The 13 crystals of space group R3m considered here are calculated one at a time with PBEsol in VASP, until one gives a density of 4.85 g/cm³ within 0.20 g/cm³.

The known mean atomic masses of the candidates are as follows.

| candidate | mean atomic mass (u) |
|---|---|
| ZnCoAsBr | 69.78 |
| ZnGaPS | 49.53 |
| SbAsTe2S | 96.79 |
| ScGaO3 | 32.54 |
| ZnCd4Se2S3 | 76.91 |
| Mg3CdSiSnO8 | 32.87 |
| TiNb2Co7Mo3 | 71.85 |
| Al6GaN7 | 23.55 |
| Zn2Pb2As3P | 100.11 |
| SrEuNF | 68.15 |
| Zn2AsI | 83.15 |
| Al2Au2C3 | 69.13 |
| FeCo2Pd2 | 77.31 |

Within crystals of space group R3m, earlier work shows that a higher density is mostly found together with a higher mean atomic mass, and candidates are chosen accordingly. For SbAsTe2S, the first candidate, the density comes out at 6.15 g/cm³. The value lies above the target, so Zn2AsI, whose mean atomic mass of 83.15 u is lower, is calculated next, giving 5.16 g/cm³. A linear estimate from the last two results places the target near a mean atomic mass of 78.88 u. The closest remaining candidate is FeCo2Pd2, at 77.31 u, which yields 10.30 g/cm³. Against expectation, the result for FeCo2Pd2 is further off, and the mean atomic mass alone cannot be relied upon. With the result above the target, Al6GaN7 follows, having a mean atomic mass of 23.55 u, which is lower. Its result is 3.69 g/cm³. A straight line through the last two results puts the target at a mean atomic mass of about 32.98 u. Of the candidates left, Mg3CdSiSnO8 comes nearest (32.87 u), and it gives 4.92 g/cm³. This crystal meets the target within the tolerance and is the one sought, found after five runs.